**Biaxial strain in the (10-10) plane and the minimum direct gap of ScGaInN3 (P3m1)**

The aim is to find the biaxial strain in the (10-10) plane for which ScGaInN3 (P3m1) has a minimum direct gap of 1.809 eV, to within 0.006 eV. Calculations with PBEsol, carried out in VASP 6.6.1, serve this purpose. Only the settings -2.4, -1.6, -0.8 and 0 % are accessible to calculation.

An initial calculation at 0 % yields 1.748 eV. A result below the target at the outermost setting leaves only one direction open for the search. The calculation proceeds to -1.6 %, which gives 1.854 eV. A straight line fitted to the last two values meets the target at approximately -0.92 %. The run at -0.8 %, the setting closest to this estimate, returns 1.808 eV. This agrees with the target within the tolerance, so no further calculation is required.